**Biaxial strain in the (0001) plane as a control on the minimum direct gap of GaS (P6_3/mmc)**

For GaS (P6_3/mmc), we search for the biaxial strain in the (0001) plane that yields a minimum direct gap of 1.62 eV within 0.04 eV, running PBE+D2 calculations in ABINIT. Before these calculations, the crystal structures had been relaxed with PBE+D3(BJ). Only the settings -1.6, -0.8, 0, +0.8 and +1.6 % enter the calculations, so the answer must come from among them.

We begin at −1.6 % and obtain 2.02 eV. With the first run at the edge of the range and its value too high, every remaining candidate lies on one side. The search turns to −0.8 % and obtains 1.82 eV. A linear estimate places the target at about 0.00 %. Taking the nearest available setting, 0 %, we obtain 1.63 eV. This meets the target of 1.62 eV within the tolerance, so no further runs are needed.

The next table sets out each of these runs in the order in which they were performed.

```
strain (%)	minimum direct gap (eV)
-1.6	2.02
-0.8	1.82
0	1.63
```